Which of the crystals that contain lead has the target maximum zone-centre phonon frequency without LO shift?

The aim is to find, among 12 crystals that contain lead, one whose maximum zone-centre phonon frequency without LO shift is 722.37 cm⁻¹ to within 30.00 cm⁻¹. Each candidate is calculated in turn with PBE, using VASP. From earlier calculations, the volume per atom is already known for every candidate:

\begin{tabular}{lr}
\hline
candidate & volume per atom (Å³) \\
\hline
Si3PbC4 (P3m1) & 12.34 \\
Si6SnPb (R3m) & 24.29 \\
PbTe (NiAs type) & 35.98 \\
PbF2 (fluorite) & 17.95 \\
MgPbO3 (R3c) & 12.55 \\
Pb6TeSe2S3 (P4/mmm) & 29.54 \\
NbInPb2O6 (Amm2) & 15.12 \\
BaHf2PbO6 (P4/mmm) & 14.58 \\
BaPbAsI (Pmm2) & 51.49 \\
TaPb2BiO6 (Pmm2) & 17.67 \\
Ca2ZrPbO6 (Fm-3m) & 14.65 \\
Sr2TiPbO6 (Fm-3m) & 13.86 \\
\hline
\end{tabular}

Earlier results for crystals that contain lead show that those with a larger volume per atom mostly have a lower maximum zone-centre phonon frequency without LO shift, which helps choose where to look next. To start, we calculate Si3PbC4 and get 885.55 cm⁻¹. Being too high, this points towards a larger volume per atom. The candidate PbF2, with a volume per atom of 17.95 Å³, gives 239.68 cm⁻¹. The linear estimate from the last two results is a volume per atom of about 13.76 Å³. We take Sr2TiPbO6, at 13.86 Å³ the nearest one left, and get 758.26 cm⁻¹. Following a straight line through the two latest results, we aim for a volume per atom of about 14.14 Å³. That points to BaHf2PbO6 (14.58 Å³), which gives 729.90 cm⁻¹. So this is the one, and no further candidates need checking.